Among 16 films with (100) faces that contain ruthenium, a crystal with a surface energy of 2.012 J/m², within 0.070 J/m², was sought. The surface energy was calculated for one candidate at a time with PBE in the unnamed plane-wave code. The candidates and their mean nearest-neighbour distances, as obtained in earlier calculations, are as follows.

```
candidate,crystal structure,film,mean nearest-neighbour distance (Å)
RuWO4(100),Cmmm,10.2 Å,1.9283
GdPdRuSi2(100),I-4m2,8.2 Å,2.5195
LuRu2Si2(100),I4/mmm,8.3 Å,2.4982
Al2GaPtRu2(100),Cmmm,4.2 Å,2.5972
Sr2HfRuO6(100),I4/m,5.7 Å,2.0423
NiRuSiSn(100),Pmn2_1,5.5 Å,2.3582
VRuN(100),I-4m2,8.1 Å,2.0035
NiRu5(100),Pmn2_1,4.1 Å,2.4582
ZrNiRuSi2(100),I-4m2,7.7 Å,2.4131
NiRuGe2(100),P2_1,14.3 Å,2.4368
Ru2SbP(100),Pmn2_1,6.3 Å,2.3594
IrRu2(100),Immm,6.8 Å,2.5800
Ru2SiGe(100),P2_1,4.8 Å,2.4348
TiRuO4(100),P-42_1m,4.7 Å,1.8372
NiRu2Si6(100),Immm,7.7 Å,2.3421
Al4CuRu(100),P4/nmm,10.3 Å,2.4876
```

Within films with (100) faces that contain ruthenium, earlier results link a larger mean nearest-neighbour distance to a higher surface energy in most cases. The candidates were chosen on this basis.

The first candidate is GdPdRuSi2(100), with a surface energy of 1.742 J/m². Too low. Moving to a larger mean nearest-neighbour distance, the next candidate is Al2GaPtRu2(100) (2.5972 Å), which yields 1.991 J/m². The result matches the target of 2.012 J/m² within the tolerance, so this is the crystal sought.